Calculations with PET-MAD-S 1.6 in UPET 0.3.1 are used to find a suitable biaxial strain in its plane for SnSeS (single layer). The target is a mean nearest-neighbour distance of 2.6797 Å. The tolerance is 0.0070 Å. Only the settings 0, +1.5, +3 and +6 % are available for runs.

At 0 %, the first run gives 2.6335 Å. The value so far is too low. Since stretching a crystal usually moves its atoms apart, the next setting is taken from the side this points to. That setting is +3 %. It gives 2.6658 Å. The last step fell short. The search continues past it, at +6 %. The calculation gives 2.6990 Å. The search ends without a match. The settings +3 % and +6 % are adjacent, and their results bracket the target of 2.6797 Å. Neither is close enough. The nearest result is 2.6658 Å, from +3 %. Interpolating linearly between them gives about +4.3 %.